Search over strain along the line at right angles to a shortest lattice vector under uniaxial stress for a chosen mean nearest-neighbour distance of Sn4Se3S5 (single layer)

The task is to find the strain along the line at right angles to a shortest lattice vector under uniaxial stress at which the mean nearest-neighbour distance of Sn4Se3S5 (single layer) reaches 2.5752 Å, within 0.0005 Å. Each run is an LDA calculation in GPAW 26.7.0. Runs are available only at the following settings: -1, -0.5, 0, +0.5 and +1 %.

The first run, at -0.5 %, gives 2.5804 Å. It is known that stretching a crystal usually moves its atoms apart. As the value so far is too high, -1 % is the appropriate next setting. It yields 2.5755 Å. The result matches the target 2.5752 Å within the tolerance, so no further runs are needed.